# Screening crystals that contain manganese by minimum optical phonon frequency

Search over 10 crystals that contain manganese for a minimum optical phonon frequency of 222.6 cm⁻¹, within 6.0 cm⁻¹. One PBEsol calculation per candidate, run in VASP. The table lists the bulk modulus of each candidate, taken from earlier calculations.

\begin{tabular}{lrr}
\hline
candidate & structure & bulk modulus (GPa) \\
\hline
MnGaNi2 & Heusler & 181 \\
MnAg3 & Cu3Au type & 112 \\
KMnAgS2 & I-4m2 & 34 \\
MnCoIrSi & F-43m & 255 \\
MnCu3 & Cu3Au type & 146 \\
HfVMn2 & Heusler & 202 \\
SrMnSeO6 & P312 & 116 \\
MnFe2Co & P3m1 & 314 \\
MnCoS & half-Heusler & 162 \\
MnZn2Au & P4/mmm & 132 \\
\hline
\end{tabular}

In earlier results for crystals that contain manganese, bulk modulus and minimum optical phonon frequency mostly rise together: a higher bulk modulus goes with a higher minimum optical phonon frequency. The next candidate is chosen on that basis. First candidate: SrMnSeO6, minimum optical phonon frequency 127.7 cm⁻¹. Below target. Next is HfVMn2, with a higher bulk modulus of 202 GPa: 225.6 cm⁻¹. This crystal meets the target within the tolerance. The search stops here.